Which of 9 crystals of three elements has a bulk modulus of 48.66 GPa, within 2.00 GPa? The bulk modulus is calculated with SevenNet-0+D3(BJ) in SevenNet, one candidate at a time. For each candidate, the volume per atom from earlier calculations is as follows.

| candidate | structure | volume per atom (Å³) |
|---|---|---|
| GeSn2Se6 | C2/m | 24.71 |
| ZrHfCl8 | P2 | 26.74 |
| Al2InP3 | Imm2 | 21.81 |
| Hf3Se2S4 | Cm | 22.16 |
| GaCuS2 | Ama2 | 18.44 |
| Sc3BiO6 | R3 | 12.63 |
| CaInAs | P3m1 | 26.42 |
| W4Te3S5 | Pm | 20.21 |
| Ga2SeS | P-6m2 | 22.88 |

Among crystals of three elements, those with a larger volume per atom have mostly had a lower bulk modulus in earlier results, and the choice of candidates follows this. Starting with ZrHfCl8 gives 11.37 GPa. To bring the value up, Ga2SeS with a smaller volume per atom (22.88 Å³) is calculated next: 27.15 GPa. By a straight line through the last two results, the target lies at a volume per atom of about 17.62 Å³. GaCuS2 (18.44 Å³) is nearest and yields 73.08 GPa. A straight line through the last two results puts the target at a volume per atom of about 20.80 Å³. Of those left, W4Te3S5 comes nearest (20.21 Å³) and gives 49.06 GPa. With the result inside the tolerance of the target, this crystal is the one sought. The search took four runs.